At which strain along [001] under uniaxial stress does ZnCdHg2Te4 (Pmm2) have a transverse strain of 0.739 %, to within 0.100 %? Calculations with MACE-MPA-0+D3(BJ) in MACE are used to answer this. At present, the calculations can be carried out at -2.4, -1.2, +1.2 and +2.4 % only.

At −2.4 %, the first result is 1.010 %. The value so far is too high. Because a crystal that is stretched in one direction usually shrinks across it, the next run uses +1.2 %, which gives −0.492 %. Following a linear estimate from the last two results, the target lies near −1.8 %, so the next run is at −1.2 %. It gives 0.505 %. No available setting gives a result within the tolerance. The target 0.739 % falls between the results for −2.4 % and −1.2 %, two neighbours, and −1.2 % comes closest at 0.505 %. Interpolating in a straight line gives about −1.8 %.